Tuning the change in volume per atom of MgAuSn (half-Heusler) by varying the pressure

The question was at which pressure MgAuSn (half-Heusler) would have a change in volume per atom of -1.82 %, to within 0.20 %. Calculations with PBEsol in GPAW 26.7.0 were used to answer it. Runs were possible only at the settings 1.5, 3, 4.5 and 6 GPa, so the calculations were limited to these values.

I started at 3 GPa, which gave -3.42 %.

The value was below the target. Since one run could not show the direction, a second run was made at 4.5 GPa, which gave -4.91 %.

The last two runs, joined by a straight line, pointed to about 1.4 GPa. Since the nearest available setting was 1.5 GPa, the run was made there. It gave -1.79 %.

Since this lay within the tolerance, no further runs were needed, and three runs had been made in total.